**Screening crystals of space group R-3m by longitudinal speed of sound**

Among 11 crystals of space group R-3m, we want one with a longitudinal speed of sound of 3.064 km/s, give or take 0.200 km/s. The calculations use PET-OMAD-S in UPET and treat one candidate per run. We already have the mean atomic mass for all candidates, as listed here.

| candidate | mean atomic mass (u) |
|---|---|
| Ba2BrN | 92.14 |
| Mg3ZnSi2O8 | 23.03 |
| NaYO2 | 35.97 |
| In2TeS | 97.32 |
| Ca2SbI | 82.20 |
| NaScSe2 | 56.47 |
| LuTlS2 | 110.87 |
| Zr2TaB6 | 47.58 |
| Zr4NbN5 | 52.78 |
| TiMo2B6 | 33.85 |
| ScAl2GaN4 | 28.08 |

The search is guided by a trend seen in earlier results for crystals of space group R-3m. Those with a higher mean atomic mass mostly have a lower longitudinal speed of sound.

We start with Ba2BrN, which gives 3.356 km/s.

The target lies below this result, so the search continues with In2TeS, which has a higher mean atomic mass of 97.32 u. It yields 3.446 km/s.

The result for In2TeS does not follow the rule of thumb and moves away from the target. We keep in mind that the mean atomic mass is not the only factor and go on. Since the value is too high, we pick LuTlS2, whose mean atomic mass is higher at 110.87 u. The calculation gives 3.102 km/s.

That settles it after three runs: this crystal is the one we were looking for.